One at a time, 14 point defects in crystals that contain magnesium are calculated with PBE in GPAW 26.7.0 until one gives a substitution energy of 3.569 eV within 0.200 eV.

From earlier calculations, the change in volume per atom of every candidate is already known and is given in the following table.

```
candidate,crystal structure,defect,change in volume (%)
MgHfAl2O6,Imm2,"Bi-doped, cell of 40 atoms",2.853
Li2Mg3As2S,P4/mmm,"Sb-doped, cell of 32 atoms",2.186
MgCuAs,P4/nmm,"Ni-doped, cell of 24 atoms",-0.986
MgGeN2,P3m1,"In-doped, cell of 36 atoms",1.653
MgAlAg2,Heusler,"Au-doped, cell of 32 atoms",-0.038
CaMgAsBr,Pmm2,"Te-doped, cell of 32 atoms",0.863
MgCu4Sn,F-43m,"Ga-doped, cell of 24 atoms",-1.329
MgFeB4,P6/mmm,"Mn-doped, cell of 24 atoms",-2.879
KMgAs,Pmmn,"Ag-doped, −3% biaxial strain in the (100) plane, cell of 24 atoms",-0.561
MgZnSe2,P-4m2,"In-doped, cell of 32 atoms",2.050
MgZn3Cd2O6,P3m1,"Ag-doped, cell of 36 atoms",1.647
Mg2ZnCdS4,I-42m,"Sb-doped, +1.2% biaxial strain in the (001) plane, cell of 32 atoms",3.054
MgZn2HgSe4,Pmm2,"S-doped, cell of 32 atoms",-0.888
CaMgF4,P4/mmm,"Si-doped, cell of 24 atoms",-0.711
```

The choice of candidates relies on a trend from earlier results for point defects in crystals that contain magnesium: a larger change in volume per atom mostly goes with a higher substitution energy. For In-doped MgGeN2, the first candidate, the calculated substitution energy is 1.086 eV. A larger change in volume per atom is needed, and Sb-doped Mg2ZnCdS4 (3.054 %) is calculated next, returning 3.409 eV. This identifies the crystal sought, which concludes the search.